**Locating a given effective hole mass among crystals that contain tellurium**

The aim was to find which of 10 crystals that contain tellurium had an effective hole mass of 0.18 mₑ, within 0.02 mₑ. The effective hole mass was calculated with r2SCAN in the unnamed code for one candidate at a time. The following table records the band gap of the candidates, taken from calculations made earlier.

<table>
<tr><th>candidate</th><th>band gap (eV)</th></tr>
<tr><td>Cd2Pb3Te3Se2 (Cm)</td><td>1.2</td></tr>
<tr><td>MgGa2Te3Se (P1)</td><td>2.0</td></tr>
<tr><td>Cd2Pb2TeS3 (R3m)</td><td>1.0</td></tr>
<tr><td>Cd4HgTe4Se (Imm2)</td><td>0.6</td></tr>
<tr><td>Ag3TeC3S2N3 (Cm)</td><td>2.5</td></tr>
<tr><td>AuSbTe (C2/c)</td><td>0.5</td></tr>
<tr><td>Zn2Pb3Te4Se (C2/m)</td><td>0.5</td></tr>
<tr><td>Zn5Te2Se3 (R3m)</td><td>1.0</td></tr>
<tr><td>AlGaCuAgTe4 (I-4)</td><td>0.4</td></tr>
<tr><td>MgTe (rock salt)</td><td>1.0</td></tr>
</table>

In earlier results for crystals that contain tellurium, crystals whose band gap was larger mostly also had a larger effective hole mass. Candidates were chosen with this in mind.

MgGa2Te3Se was calculated first, and its effective hole mass was found to be 0.37 mₑ.

To lower the result, a candidate with a smaller band gap was selected, namely Cd2Pb3Te3Se2 (1.2 eV). It gave 0.64 mₑ.

The result for Cd2Pb3Te3Se2 moved away from the target, contrary to the rule of thumb, which showed that the band gap was not the only factor. As the value exceeded the target, the next candidate was AlGaCuAgTe4, whose band gap was smaller at 0.4 eV. The result was 0.19 mₑ.

This result identified the crystal that had been sought, after three runs.